In this exercise, the ionisation energy of 14 films that contain germanium is calculated one at a time with r2SCAN in the unnamed code until one comes within 0.100 eV of 5.315 eV. For each candidate, the mean nearest-neighbour distance was obtained in earlier calculations. The values are collected here.

```
candidate          crystal structure    film  mean nearest-neighbour distance (Å)
GeO2(100)                     rutile  11.1 Å                               1.8500
BaLi2GeS4(100)                 I-42m  13.4 Å                               2.3966
Sc2GeTe3Se(010)                 Imm2   8.7 Å                               2.6963
SiGeN2O(100)                    P2_1  19.1 Å                               1.6827
Ge2BiSbTe5(010)                   Cm  12.1 Å                               2.7891
GeSn4Te4Se(11-20)                R3m   8.7 Å                               2.8454
Zn2GeSnAs4(100)                  I-4  14.4 Å                               2.4525
GeSnO4(001)                   P2_1/c  10.3 Å                               1.8678
Cu2GeSe2S(100)                Cmc2_1   5.8 Å                               2.2814
Ga2GeTe(110)                   I-42d   4.2 Å                               2.4806
SiGeSnN4(010)                 P2_1/m   6.3 Å                               1.7552
Cu2GeSe3(010)                     Cc  17.9 Å                               2.3750
Ag2HgGeSe4(100)                I-42m  11.8 Å                               2.4455
LaTaSiGeO8(100)                I-4m2   3.5 Å                               1.7649
```

To pick the next candidate, we use a trend seen in earlier results for films that contain germanium: a larger mean nearest-neighbour distance mostly comes with a lower ionisation energy.

The first candidate is GeSn4Te4Se(11-20), with an ionisation energy of 4.808 eV. Since the result is too low, we pick a crystal with a smaller mean nearest-neighbour distance, namely Sc2GeTe3Se(010) (2.6963 Å), and get 4.609 eV. Contrary to the rule of thumb, the result for Sc2GeTe3Se(010) lies further from the target, which shows that mean nearest-neighbour distance is not all that matters. We carry on. Since the result is too low, we pick a crystal with a smaller mean nearest-neighbour distance, namely Ga2GeTe(110) (2.4806 Å), and get 5.251 eV. Here the search ends, since this is the crystal we wanted.